### Finding the right strain along [010] under uniaxial stress for a chosen density in Ta3NbC4 (Cmmm)

At which strain along [010] under uniaxial stress does the density of Ta3NbC4 (Cmmm) reach 12.755 g/cm³, to within 0.010 g/cm³? Calculations with MACE-MPA-0 in MACE can answer that. Runs are possible at -3, -2, -1 and 0 %, and at no other settings.

Starting at 0 %, the calculation gives 12.615 g/cm³. It is well established that stretching a crystal usually lowers its density. Given that the current value is too low, −2 % is the natural next choice, and it yields 12.760 g/cm³. That is within the tolerance, so the search ends after two runs.